For Ti (hcp), we look for the pressure that brings the Fermi velocity to 2.929 ×10⁵ m/s, allowing a tolerance of 0.009 ×10⁵ m/s. Each run is a calculation with PBEsol in Quantum ESPRESSO. It is worth stating the constraint explicitly: the only settings available for runs are 0, 4, 8, 12 and 16 GPa.

We begin at 0 GPa and obtain 2.760 ×10⁵ m/s. The first run used a setting at one end of the available range, and its value came out too low. Only settings on one side remain, so the next run uses 4 GPa. It gives 2.813 ×10⁵ m/s. The straight line through the two most recent results crosses the target close to 12.8 GPa. So we run at 12 GPa, the nearest setting, and get 2.898 ×10⁵ m/s. Treating the last two runs as lying on a straight line, the target falls at about 14.9 GPa. At 16 GPa, the nearest available setting, we find 2.935 ×10⁵ m/s. This is within the tolerance, and the search is complete after four runs.